The minimum direct gap of Bi4Te5Se (single layer) was to be brought to 1.63 eV, within 0.01 eV, by choice of the strain along the line at right angles to a shortest lattice vector under uniaxial stress. The runs used HSE06@PBE in GPAW 26.7.0. The crystal structures had been relaxed with PBEsol beforehand. Only the settings 0, +1.2, +2.4 and +3.6 % were available for the runs.

The first run, at 0 %, gave 1.72 eV. With the first run already at the end of the available settings and its result too high, only one side was left to search. The run at +1.2 % followed and gave 1.70 eV. The right way, but not far enough: a run at +3.6 %, further along, gave 1.55 eV. A straight line through the last two runs reached the target at about +2.3 %. The nearest setting available, +2.4 %, gave 1.63 eV. With this the target was reached within the tolerance. The search took four runs in total.